Searching crystals that contain lithium for a target formation energy

Among 9 crystals that contain lithium, we want the one whose formation energy lies within 0.10 eV/atom of −2.63 eV/atom. We calculate the formation energy for one candidate at a time with LDA, using the unnamed plane-wave code.

Previous calculations provide the mean nearest-neighbour distance for every candidate:

| candidate | mean nearest-neighbour distance (Å) |
|---|---|
| Li3PSeS3 (Cm) | 2.186 |
| Li4Fe4TeSe3S4 (P3m1) | 2.192 |
| LiGa2As2 (Cmmm) | 2.602 |
| Li4Fe4Te3SeS4 (P3m1) | 2.210 |
| LiTiPO5 (Pnma) | 1.636 |
| Li2TaNbO6 (C2) | 1.963 |
| Li2TaNbO6 (P4/mmm) | 2.104 |
| LiTaO3 (R-3c) | 1.934 |
| LiAuSb (P-43m) | 2.729 |

Earlier results for crystals that contain lithium show that those with a larger mean nearest-neighbour distance mostly have a higher formation energy. We use this to guide the choice of the next candidate.

The first candidate is Li2TaNbO6 (C2), and its formation energy comes out at −2.88 eV/atom. Since the value is too low, the next choice is Li2TaNbO6 (P4/mmm), whose mean nearest-neighbour distance of 2.104 Å is larger. It yields −2.77 eV/atom. According to a straight line through the two most recent results, the target corresponds to a mean nearest-neighbour distance of about 2.283 Å. The candidate closest to this value is Li4Fe4Te3SeS4, with 2.210 Å, and it produces −0.49 eV/atom. A straight line through the last two results suggests a mean nearest-neighbour distance near 2.111 Å. Li3PSeS3, at 2.186 Å, is the nearest remaining candidate and yields −0.97 eV/atom. Based on the results so far and the rule used to guide the search, the crystal we want should have a mean nearest-neighbour distance between 2.104 Å and 2.186 Å. None of the remaining untried candidates falls in that range. The closest result was that of Li2TaNbO6 (P4/mmm), at −2.77 eV/atom.